The task is to find, among 10 crystals of space group C2/m that contain oxygen, one with a band gap of 4.6 eV to within 0.2 eV. Candidates are calculated one by one with r2SCAN in VASP. Before these calculations, the structures were relaxed with LDA.

The candidates and their known mean atomic masses are listed here.

```
candidate	mean atomic mass (u)
Si3GeO8	23.7
Ti3SnO8	32.5
TiO	31.9
TiO2	26.6
ZrTi3O8	30.2
AlInO3	38.0
TaNbV2O8	42.0
Mn2P2O7	25.8
Li3Hg2SbO6	53.3
AlGaO3	28.9
```

Within crystals of space group C2/m that contain oxygen, earlier work shows that a smaller band gap is mostly found together with a higher mean atomic mass, and candidates are chosen accordingly.

1. The first candidate is ZrTi3O8, with a band gap of 2.4 eV.
2. With the result below the target, Si3GeO8 follows, having a mean atomic mass of 23.7 u, which is lower. Its result is 5.0 eV.
3. Linear estimation from the last two results points to a mean atomic mass near 24.7 u. Mn2P2O7, whose mean atomic mass is 25.8 u, is the closest left, and it gives 2.9 eV.

The mean atomic mass of the wanted crystal should lie between 23.7 u and 25.8 u, on the evidence of the results so far and the rule behind the search. No untried candidate is to be found there, so the search stopped after three runs. The nearest result was 5.0 eV, for Si3GeO8.